I need the biaxial strain in the (001) plane at which In5Ni2AuPd2 (Pm) has a strain normal to the plane of 2.76 %, with a tolerance of 0.20 %. To find it I ran PBEsol calculations in VASP at several settings. The settings open to me are -2, -1, +1 and +2 %. Nothing in between can be run.

My first setting was -1 %, which gives 1.32 %. It is known that a crystal that is stretched in a plane usually gets thinner across it. The value I have is too low, so I stepped to -2 % on the appropriate side and obtained 2.67 %. This is close enough to the target of 2.76 %, and the search ends after two runs.